# Choosing the biaxial strain in the (110) plane for CrCo2Ge (Heusler) to reach a set maximum lasting d-shell moment

We want to find the biaxial strain in the (110) plane at which CrCo2Ge (Heusler) has a maximum lasting d-shell moment of 2.4 μB, allowing a tolerance of 0.1 μB. The calculations use PBEsol+DMFT in w2dynamics 1.1.5 on the bands of Quantum ESPRESSO 7.5. These calculations start from structures that had previously been relaxed with PBEsol. The DMFT results are for the paramagnetic state at 600 K. We were able to run the calculations at -4.5, -3, -1.5 and 0 %, and at no other settings.

The first run, at −1.5 %, gives 2.7 μB. That result is too high. To see which direction lowers it, a second run is made at 0 %, giving 2.8 μB.

The result went in the wrong direction, so we try −3 % on the opposite side, which yields 2.6 μB. That moved in the right direction, though not far enough. Continuing to −4.5 % gives 2.4 μB. This is within the tolerance, and the search ends with four runs in total.